### Selection of a crystal from crystals of space group R3m for a set minimum direct gap

The question addressed was which of 12 crystals of space group R3m would have a minimum direct gap of 0.652 eV with a tolerance of 0.100 eV. Calculations with r2SCAN in GPAW were performed on one candidate at a time.

For each candidate, the mean nearest-neighbour distance obtained in earlier calculations is listed in the table that follows.

```
candidate  mean nearest-neighbour distance (Å)
ScAlN2                                   1.949
AlCdSbS                                  2.462
Al2TeC                                   2.144
GaAlP2                                   2.371
CdPbTeS                                  2.911
GaCuS2                                   2.320
Al2BiAs                                  2.542
IrHS2                                    1.832
AlGa4As5                                 2.458
Ga2AsP                                   2.395
CsBrO3                                   1.995
MgZnO2                                   1.968
```

For crystals of space group R3m, previous results indicated that the mean nearest-neighbour distance and the minimum direct gap mostly moved in opposite directions, those with a larger mean nearest-neighbour distance having a smaller minimum direct gap. This informed the selection.

Starting with Ga2AsP, the calculation gave 1.450 eV.

As the value exceeded the target, the next candidate was Al2BiAs, whose mean nearest-neighbour distance was larger at 2.542 Å. The result was 0.148 eV.

A linear estimate based on the last two results gave a mean nearest-neighbour distance of about 2.485 Å. The candidate AlCdSbS, with 2.462 Å, was closest and resulted in 0.673 eV.

This crystal satisfied the requirement of 0.652 eV, and the search closed after three runs.